Calculations with PBEsol in VASP are made, one candidate after another, to find which of 14 crystals that contain sodium reaches a formation energy of -0.97 eV/atom within 0.06 eV/atom. The mean atomic mass is already known for each candidate and is listed below:

```json
[
  {"candidate": "NaGaHg2Se3S (Cm)", "mean atomic mass (u)": 95.4},
  {"candidate": "NaLiAl2Se4 (C222_1)", "mean atomic mass (u)": 50.0},
  {"candidate": "Ba3Na3BiP2 (P-6)", "mean atomic mass (u)": 83.5},
  {"candidate": "Na2NbSbO6 (R-3)", "mean atomic mass (u)": 35.7},
  {"candidate": "Na2WSnO6 (R-3)", "mean atomic mass (u)": 44.5},
  {"candidate": "NaTaSe3 (R3c)", "mean atomic mass (u)": 88.2},
  {"candidate": "Na2TiO3 (C2/c)", "mean atomic mass (u)": 23.6},
  {"candidate": "NaSbO2 (C2/c)", "mean atomic mass (u)": 44.2},
  {"candidate": "NaLiAl2S4 (C222_1)", "mean atomic mass (u)": 26.5},
  {"candidate": "CsNa3Se6 (Cm)", "mean atomic mass (u)": 67.6},
  {"candidate": "NaLi7HfO6 (P1)", "mean atomic mass (u)": 23.1},
  {"candidate": "NaTiBrN (R3m)", "mean atomic mass (u)": 41.2},
  {"candidate": "NaSrLiGeS4 (I-4)", "mean atomic mass (u)": 39.8},
  {"candidate": "NaLiAg2Cl4 (Pmm2)", "mean atomic mass (u)": 48.4}
]
```

The choice follows a trend seen in earlier results for crystals that contain sodium, in which a higher mean atomic mass mostly goes with a higher formation energy. Starting with NaLiAl2S4, one obtains a formation energy of -1.21 eV/atom. The value lies below the target. The search therefore turns to Na2NbSbO6, whose mean atomic mass of 35.7 u is higher, and obtains -2.14 eV/atom. Against the expected tendency, Na2NbSbO6 lies further from the target. Evidently the mean atomic mass does not determine the result alone. The search proceeds. As the result falls short of the target, the next candidate should have a higher mean atomic mass. Ba3Na3BiP2, with 83.5 u, gives -0.76 eV/atom. On a linear estimate from the two most recent results, the target corresponds to a mean atomic mass near 76.2 u. The closest remaining candidate is CsNa3Se6, at 67.6 u. Its result is -0.68 eV/atom. The calculation for CsNa3Se6 does not follow the rule of thumb, as the result moves away from the target. Other factors besides the mean atomic mass are evidently involved, and further candidates are considered. As the result exceeds the target, the next candidate should have a lower mean atomic mass. NaLiAl2Se4, with 50.0 u, gives -0.99 eV/atom. This crystal is the one sought, and the search concludes after five runs.